# Finding the pressure at which MgSn5O6 (Cm) has the desired volume per atom

At what pressure does the volume per atom of MgSn5O6 (Cm) reach 15.35 Å³, within 0.10 Å³? This is determined by calculations with PBE+D3(BJ) in VASP 6.6.1. The available settings are limited to 0, 3, 6 and 9 GPa, and no runs can be made at other values.

Starting at 3 GPa, the result is 16.05 Å³.

As pressure lowers the volume per atom, and the present result is too high, the setting 6 GPa lies on the appropriate side. Its run gives 15.29 Å³.

Since this is within the tolerance, the search is closed, having taken two runs in total.

An interpolation between the runs places the exact target of 15.35 Å³ at about 5.76 GPa.